This search covers 12 films that contain germanium. The target is a work function of 3.8 eV, within 0.1 eV, calculated with LDA in the unnamed code for one candidate at a time.

Values of mean nearest-neighbour distance from prior calculations are available for all candidates:

| candidate | crystal structure | film | mean nearest-neighbour distance (Å) |
|---|---|---|---|
| CaGdGe2(001) | – | 8 Å, Gd at the surface | 2.77 |
| Ni4PdSi2Ge(100) | – | 9 Å, Pd at the surface | 2.28 |
| WSiGe(010) | Cmmm | 11.9 Å | 2.56 |
| TaSiGe(0001) | – | 9 Å, Si at the surface | 2.53 |
| Ni3SiGe2(100) | – | 8 Å, Si at the surface | 2.28 |
| Si3Ge3Sn2C2(11-20) | R3m | 7.4 Å | 2.12 |
| CaGe(001) | – | 8 Å, Ca at the surface | 2.78 |
| Si2Ge3C(100) | Imm2 | 5.5 Å | 2.04 |
| Ni4Si2GeSn(100) | – | 9 Å, Sn at the surface | 2.31 |
| Ni2SiGe(100) | P2_1 | 9.1 Å | 2.30 |
| TaGe2(0001) | – | 9 Å, Ge at the surface | 2.59 |
| SiGe2C(11-20) | R3m | 8.8 Å | 2.00 |

Earlier results for films that contain germanium show that those with a larger mean nearest-neighbour distance mostly have a smaller work function. This guides the choice of candidates. For the first candidate, TaSiGe(0001), the work function is found to be 4.6 eV. Since the result is too high, CaGe(001) is chosen next for its larger mean nearest-neighbour distance of 2.78 Å. The result is 3.8 eV. This crystal is the one sought, and the search ends here.